The question was at which pressure the change in volume per atom of Zn8SeS7 (P3m1) would come to -16.07 %, with a tolerance of 0.50 %. Calculations with PBEsol in VASP were used to answer it. Calculations were possible only at 5, 10, 15 and 20 GPa, so the search was restricted to these settings.

Starting at 5 GPa, the calculation returned -5.57 %. The opening run sat at one end of the range of settings, and its result was too high. That left settings on one side only, and the run at 10 GPa that followed gave -9.81 %.

The result improved but still missed the target, so the search moved further, to 20 GPa, giving -16.14 %. The value fell within the tolerance around the target of -16.07 %, which ended the search.